Selecting from crystals of space group P-3m1 by maximum zone-centre phonon frequency without LO shift

The task is to find, among 9 crystals of space group P-3m1, one whose maximum zone-centre phonon frequency without LO shift is 456.83 cm⁻¹ within 9.00 cm⁻¹. Calculations use PBE in VASP, one crystal at a time. Already available for all candidates is the mean atomic mass:

```
candidate	mean atomic mass (u)
AlGaCu2S4	44
Ag3Br2Cl	86
La3C2I	95
Mg2PbSe2S	74
LaYO3	55
BaCd2P2	85
Cs2CrAgCl6	64
Cs2ZrWCl6	75
CaBe2As2	42
```

Earlier results for crystals of space group P-3m1 show that those with a higher mean atomic mass mostly have a lower maximum zone-centre phonon frequency without LO shift. This guides the choice here.

1. The search starts with La3C2I, which gives 439.52 cm⁻¹.
2. The result falls short, so the search moves to a lower mean atomic mass: Ag3Br2Cl (86 u) yields 152.18 cm⁻¹.
3. Against the rule of thumb, Ag3Br2Cl moved the result away from the target, so mean atomic mass alone does not decide. The search continues. To bring the value up, CaBe2As2 follows, whose mean atomic mass of 42 u is lower. Result: 458.48 cm⁻¹.

This crystal is the one looked for, found after three runs.